The aim is a crystal with a shear modulus of 45 GPa, within 1 GPa, chosen from 15 crystals that contain copper. Candidates are calculated one by one with MEAM in LAMMPS 22 Jul 2025. For each candidate the mean nearest-neighbour distance is already available from earlier calculations. I list them here.

```
candidate          mean nearest-neighbour distance (Å)
Ni2Cu5 (C2/m)                                   2.5233
NiCu4 (R-3m)                                    2.5302
Co2Cu (CdI2 type)                               2.4952
CoCu2 (fluorite)                                2.3884
CoCu3 (Pmmm)                                    2.5285
Cu4Pt (Immm)                                    2.5614
CoCu (Imma)                                     2.5351
Co2Cu (C2/m)                                    2.5009
CuAg (R-3m)                                     2.6843
Co3Cu4 (R-3m)                                   2.5211
CoCu (P4/nmm)                                   2.5177
Co2Cu (P-3m1)                                   2.4952
CoCu2 (C2/m)                                    2.5157
Cu3Pt2 (R-3m)                                   2.5973
Co7Cu (C2/m)                                    2.4927
```

Earlier results for crystals that contain copper show that those with a larger mean nearest-neighbour distance mostly have a lower shear modulus. I use this to guide my choice.

Starting with CoCu2 (C2/m), I get 60 GPa. The result is too high. The next candidate should have a larger mean nearest-neighbour distance, so I take Cu3Pt2, with 2.5973 Å, and obtain 55 GPa. Too high, then. I move to CuAg, whose mean nearest-neighbour distance is larger at 2.6843 Å, and get 45 GPa. That meets the target 45 GPa within the tolerance, so the search ends with this crystal.